An effective hole mass of 0.504 mₑ, to within 0.030 mₑ, is sought among 8 crystals with the rock-salt structure. One candidate at a time is calculated with revTPSS in VASP 6.6.1.

Values of the band gap are available for all candidates from earlier calculations. They are set out in the following table.

| candidate | band gap (eV) |
|---|---|
| NaCl | 5.381 |
| BaS | 2.251 |
| RbBr | 4.682 |
| SrS | 2.523 |
| BaO | 2.009 |
| MgS | 3.036 |
| NaBr | 4.473 |
| NaI | 3.975 |

Earlier results for crystals with the rock-salt structure show that a larger band gap mostly goes with a larger effective hole mass. This is used to guide the choice of candidates.

Starting with NaCl, the result is 1.330 mₑ. As the value lies above the target, MgS is selected, having a smaller band gap of 3.036 eV. It gives 0.501 mₑ. This is the crystal that was sought, and the search ends after two runs.